Problem: which of 11 crystals of space group Cm has a formation energy of −2.30 eV/atom, within 0.09 eV/atom? The formation energy is calculated with PBE in VASP 6.6.1, one candidate at a time.

Earlier calculations give the mean nearest-neighbour distance for each candidate, as listed below.

```
candidate,mean nearest-neighbour distance (Å)
CdCo2O3,2.002
Zn6Se5S,2.441
Mg4Zn3HgTe6Se2,2.644
Si2SnPb5,2.644
Cd2Hg3Te4Se,2.810
Ag2Bi2Te3S3,2.631
LuGa3O6,1.910
SnPb4Te2Se3,3.109
Al2InAsP2,2.435
Y2ScNbO7,1.979
Ge2SnS3,2.510
```

For crystals of space group Cm, earlier results indicate that the formation energy is mostly higher where the mean nearest-neighbour distance is larger. The choice of candidates follows this trend.

For Cd2Hg3Te4Se, the first candidate, the calculated formation energy is −0.29 eV/atom.

Since the value exceeds the target, we move to a smaller mean nearest-neighbour distance and take CdCo2O3, whose mean nearest-neighbour distance is 2.002 Å. The result is −0.73 eV/atom.

Too high, so a smaller mean nearest-neighbour distance is chosen: LuGa3O6, at 1.910 Å. Result: −2.28 eV/atom.

The result is within the tolerance, so this is the crystal that was looked for.